I sought the pressure at which the density of MgV2O6 (C2/m) comes to 3.91 g/cm³ with a tolerance of 0.03 g/cm³, running PBEsol calculations in VASP at several settings. Calculations are available only at the following settings: 0, 2, 4 and 8 GPa.

I started the search at 8 GPa, where the value comes out as 4.02 g/cm³. The search has so far produced a value that is too high. As pressure raises the density, the setting to try next is 2 GPa. Its result is 3.83 g/cm³. A straight line through the last two runs reaches the target at about 4.5 GPa. The nearest available setting is 4 GPa, and there I obtain 3.90 g/cm³. This meets the target of 3.91 g/cm³ within the tolerance, which concludes the search.